Task: find the strain along [110] under uniaxial stress at which the uniaxial stress of MgAlHC (P4/mmm) reaches −2.3 GPa, within 0.2 GPa. Each trial is a PBEsol calculation in VASP 6.6.1. For this exercise, the available settings are limited to -1.5, -0.75, +0.75 and +1.5 %.

We start at +0.75 % and obtain 1.1 GPa. So far the result is too high, and it is known that more stretching needs more tensile stress. The search therefore continues with −1.5 % and obtains −2.4 GPa.

The target of −2.3 GPa is now met within the tolerance, and the search is complete. For exactly −2.3 GPa, interpolation between the runs gives a setting of about −1.436 %.